At which biaxial strain in the (001) plane does the density of KPH2SO3 (Cm) reach 2.01 g/cm³, to within 0.01 g/cm³? Calculations with vdW-DF in SIESTA can answer that. The search is confined to 0, +1, +2 and +3 %, as these are the only settings at which runs can be made.

The search opens at +2 %, with a result of 2.04 g/cm³.

The result so far is too high, and physics points the way: stretching a crystal usually lowers its density. Moving accordingly to +3 % gives 2.01 g/cm³. That meets the target within the tolerance, so no further runs are needed.